### Screening crystals of space group P-6m2 that contain gold by volume per atom

Among 14 crystals of space group P-6m2 that contain gold, which one reaches a volume per atom of 16.678 Å³, within 0.400 Å³? Calculations with PBEsol in VASP go through them one at a time.

The mean atomic mass of each candidate is already known and is listed below.

| candidate | mean atomic mass (u) |
|---|---|
| Cu3Au | 96.90 |
| Mn2CoAuGe2 | 85.17 |
| AgAu4Sn | 169.08 |
| AgAu4Sb | 169.59 |
| Ga2AgAuO4 | 63.54 |
| In2AgAuO4 | 74.81 |
| Al2AgAuO4 | 52.85 |
| RbCd6Au4 | 140.71 |
| BaAuAs | 136.41 |
| Ag3Au3Sb2 | 144.75 |
| In3Ni4Au | 97.03 |
| In3Cu4Au | 99.45 |
| Ag3Au | 130.15 |
| InAgAu2Sn | 147.07 |

In earlier results for crystals of space group P-6m2 that contain gold, a larger volume per atom mostly came with a higher mean atomic mass, so the mean atomic mass serves as a guide.

1. For the first candidate, In3Cu4Au, the calculated volume per atom is 17.142 Å³.
2. That is too high, so a crystal with a lower mean atomic mass is next: Cu3Au, whose mean atomic mass is 96.90 u. It gives 13.165 Å³.
3. The result is below the target. Moving to a higher mean atomic mass, we try In3Ni4Au (97.03 u), which gives 16.295 Å³.

This crystal meets the target, so the search is done.